# Screening of crystals of four elements for a given minimum direct gap

Which of 12 crystals of four elements has a minimum direct gap of 0.46 eV, within 0.09 eV? Candidates are run in turn with WC in GPAW 26.7.0. All structures were first relaxed with PBEsol and then used as input. Candidates and their known mean atomic masses:

```
candidate         mean atomic mass (u)
MgCd2HgSe4 (Cm)                   95.7
CdPbTeSe (P3m1)                  131.5
SiGeSn2O6 (R3)                    43.4
HfZnCu2Se4 (I-4)                  85.9
Ca2TiPbO6 (I4/m)                  43.1
Sc2AlGaO6 (Cm)                    28.3
YAl2GaN4 (Pm)                     33.6
Rb3TaNb2O9 (Cm)                   51.1
GaInHgS4 (Aem2)                   73.3
Sr2HfTiO6 (I4/m)                  49.8
AlGaInP3 (P3m1)                   50.7
Zr2HfTiO8 (Pmm2)                  44.7
```

Earlier results for crystals of four elements show that those with a higher mean atomic mass mostly have a smaller minimum direct gap. This guides the choice of candidates.

Run 1: Rb3TaNb2O9, 2.61 eV.

This is too high, so a crystal with a higher mean atomic mass is next: MgCd2HgSe4, with 95.7 u. It gives 0.52 eV.

This is the crystal that was looked for, and the search ends.